Among 10 films that contain tin, one with a surface energy of 0.21 J/m² is sought. The tolerance is 0.03 J/m². Calculations use SevenNet-l3i5 in SevenNet 0.13.0 and cover one candidate per run. Known values of the mean nearest-neighbour distance from earlier calculations are listed for all candidates.

```json
[
  {"candidate": "MgSnPb4S6(110)", "crystal structure": "P2/m", "film": "10.8 Å", "mean nearest-neighbour distance (Å)": 2.705},
  {"candidate": "Mg2SnO4(010)", "crystal structure": "Pbam", "film": "14.7 Å", "mean nearest-neighbour distance (Å)": 2.013},
  {"candidate": "SrSnP(100)", "crystal structure": "P4/nmm", "film": "10.8 Å", "mean nearest-neighbour distance (Å)": 2.653},
  {"candidate": "AuSn4(001)", "crystal structure": "Ccce", "film": "6.5 Å", "mean nearest-neighbour distance (Å)": 2.785},
  {"candidate": "Sn2TeSe(11-20)", "crystal structure": "R-3m", "film": "10.8 Å", "mean nearest-neighbour distance (Å)": 2.938},
  {"candidate": "SnPbTeS(11-20)", "crystal structure": "R3m", "film": "4.3 Å", "mean nearest-neighbour distance (Å)": 2.753},
  {"candidate": "SnPbSe2(11-20)", "crystal structure": "R-3m", "film": "13.0 Å", "mean nearest-neighbour distance (Å)": 2.847},
  {"candidate": "PtSn4(110)", "crystal structure": "Ccce", "film": "5.6 Å", "mean nearest-neighbour distance (Å)": 2.737},
  {"candidate": "Sc2Ni2Sn(100)", "crystal structure": "P4/mbm", "film": "7.1 Å", "mean nearest-neighbour distance (Å)": 2.574},
  {"candidate": "CuAuSn8(010)", "crystal structure": "C222", "film": "12.2 Å", "mean nearest-neighbour distance (Å)": 2.790}
]
```

Guide for the search: earlier results for films that contain tin. In these, the surface energy is mostly lower where the mean nearest-neighbour distance is larger.

The first candidate is AuSn4(001). Its surface energy comes out as 0.26 J/m². Since the value is too high, SnPbSe2(11-20) follows. Its mean nearest-neighbour distance of 2.847 Å is larger. The calculation gives 0.22 J/m². The calculation for SnPbSe2(11-20) gives 0.22 J/m². The target is met after two runs.